Calculations in VASP with PBEsol give the net spin moment per atom of one candidate at a time. The search covers 11 crystals that contain yttrium. The target is 0.6 μB, within 0.1 μB.

From earlier calculations, we already have the volume per atom for each candidate:

```
candidate           volume per atom (Å³)
GdYPt2Pb2 (R3m)                    24.77
Y2Cr2S3O3 (P-4m2)                  15.75
SmY (NiAs type)                    31.98
TbYAl4 (P6/mmm)                    20.47
Ce2YScO6 (P3m1)                    13.51
YVAs2 (P4/mmm)                     20.26
TbYGa4 (P6/mmm)                    20.21
YTiAl2O6 (R3)                      10.21
GdYGe2 (Amm2)                      22.32
YFe2 (cubic Laves)                 15.04
Y2AlNiO6 (R-3)                     10.19
```

A rule from earlier results applies to crystals that contain yttrium. Those with a larger volume per atom mostly have a larger net spin moment per atom. So the volume per atom guides the choice. First up: Y2AlNiO6, with a net spin moment per atom of 0.1 μB. That is too low. So a crystal with a larger volume per atom comes next: Ce2YScO6, whose volume per atom is 13.51 Å³. It gives 0.2 μB. By a straight line through the last two points, the target needs a volume per atom near 26.79 Å³. GdYPt2Pb2 is closest, at 24.77 Å³, and gives 1.2 μB. Next comes a linear estimate: a volume per atom of about 18.01 Å³. That points to TbYGa4, whose volume per atom is 20.21 Å³. It gives 1.0 μB. Too high. We move to a smaller volume per atom and pick Y2Cr2S3O3 (15.75 Å³). The result is 0.6 μB. The result matches 0.6 μB within the tolerance. The search among the crystals stops here.